**Search for a target formation energy among crystals that contain tantalum**

The question is which of 12 crystals that contain tantalum has a formation energy within 0.10 eV/atom of −2.99 eV/atom. PBEsol calculations in VASP are done for one candidate at a time. Earlier calculations provide the mean nearest-neighbour distance for all candidates, as listed below.

| candidate | structure | mean nearest-neighbour distance (Å) |
|---|---|---|
| TaNb3Se16I2 | I222 | 2.518 |
| Ta2NbWC4 | R3m | 2.200 |
| TaSi2B | P3m1 | 2.284 |
| TaSi4C5 | Imm2 | 1.902 |
| TiTa3 | R-3m | 2.820 |
| Ta2Al3 | I4/mmm | 2.800 |
| Ba2TaAsO6 | Fm-3m | 2.190 |
| TaWMo2 | Heusler | 2.744 |
| Hf2TaNi2Si3 | Cm | 2.406 |
| LaTaO4 | P-4m2 | 2.158 |
| Ta3NbFe12 | Im-3m | 2.562 |
| TaNbBi2 | Imm2 | 2.850 |

The choice was guided by earlier results for crystals that contain tantalum, in which a larger mean nearest-neighbour distance mostly comes with a higher formation energy.

TiTa3 is calculated first. Its formation energy is 0.04 eV/atom.

Since the value is too high, the next candidate should have a smaller mean nearest-neighbour distance. LaTaO4 (2.158 Å) is chosen and gives −3.02 eV/atom.

With this result the search is complete: this crystal is the one required.